The question considered is which pressure brings the density of Cu3AgO2 (R-3m) to 7.14 g/cm³, with a tolerance of 0.05 g/cm³. It is answered by PBEsol calculations in GPAW 26.7.0. Results exist for the settings 0, 4, 8 and 16 GPa only. Intermediate settings were not computed.

The run at 0 GPa, the first of the series, gives 6.62 g/cm³. As pressure raises the density, and the value obtained so far was too low, the search continued with 8 GPa. The result was 7.13 g/cm³. With this result the target of 7.14 g/cm³ is met within the tolerance, and the search ends.